Which share of P replaced by As gives LiZnP (half-Heusler) a maximum zone-centre vibration frequency of 363.79 cm⁻¹, to within 2.00 cm⁻¹? We find out by calculating with PET-OMAD-S in UPET. Here the calculations cover 0, 25, 50, 75 and 100 % and no other settings.

The first run, at 25 %, gives 399.36 cm⁻¹. We need a lower value but can't tell the direction from one run, so we check 75 %. It gives 380.23 cm⁻¹. We move in the right direction, just not far enough. Next comes 100 %, and it gives 364.71 cm⁻¹. That falls inside the tolerance around the target, and we are done after three runs.